The biaxial strain in the (001) plane at which ZrHfO4 (Pmmn) attains a given strain normal to the plane

The question is at which biaxial strain in the (001) plane the strain normal to the plane of ZrHfO4 (Pmmn) reaches −0.59 %, within 0.06 %. Calculations with PBEsol in VASP 6.6.1 answer it. No settings other than -1.5, -0.75, +0.75 and +1.5 % were accessible to the calculations.

A first calculation at −1.5 % gives 0.70 %. The value so far is too high. Since a crystal that is stretched in a plane usually gets thinner across it, the next setting is +0.75 %, which gives −0.30 %. Drawn through the last two runs, a straight line meets the target at about +1.40 %. The next run is at +1.5 %, the nearest setting, and gives −0.58 %. The result meets the target of −0.59 % within the tolerance, so the search stops here.

The following table gives all runs in the order of their execution.

```
strain (%)  normal strain (%)
−1.5                     0.70
0.75                    −0.30
1.5                     −0.58
```